At what thickness of a hydrogen-capped film with (110) faces does the band gap of C (diamond) come to 2.322 eV, within 0.020 eV? This is settled by calculations with PBE in VASP. The geometries come from an earlier relaxation with PBEsol. Runs could be performed at 5, 10.1, 15.1 and 20.1 Å and at no other settings.

A first calculation at 15.1 Å gives 1.997 eV. The value is too low, but one run cannot show the direction. A second run at 10.1 Å gives 2.068 eV. The target lies further on, and the run at 5 Å yields 2.314 eV. This lies within the tolerance, and the search ends after three runs.